To find a crystal among 11 crystals of space group Cmm2 whose band gap is 0.17 eV, within 0.04 eV, we run PBE+D3(BJ) calculations in GPAW 26.7.0 for one candidate at a time.

Earlier calculations give the volume per atom for every candidate, as listed in the following table.

| candidate | volume per atom (Å³) |
|---|---|
| MgSn2O3 | 17.1 |
| CuSn2O3 | 16.5 |
| Cu2WSe2S2 | 22.1 |
| ZnSn2O3 | 17.1 |
| CdSn2O3 | 16.8 |
| HfTi3N4Cl4 | 17.2 |
| B2PN | 12.5 |
| Ti3SnN4Cl4 | 17.3 |
| B2SbN | 14.8 |
| B2AsN | 13.6 |
| ZrTi3N4Cl4 | 17.2 |

In earlier results for crystals of space group Cmm2, the volume per atom and the band gap mostly rise together, those with a larger volume per atom having a larger band gap. We follow this trend in choosing.

A first calculation for Ti3SnN4Cl4 yields a band gap of 1.27 eV. Being above the target, this points to a smaller volume per atom, so we try B2AsN at 13.6 Å³. It yields 0.17 eV. This is the crystal we wanted, and the search ended after two runs.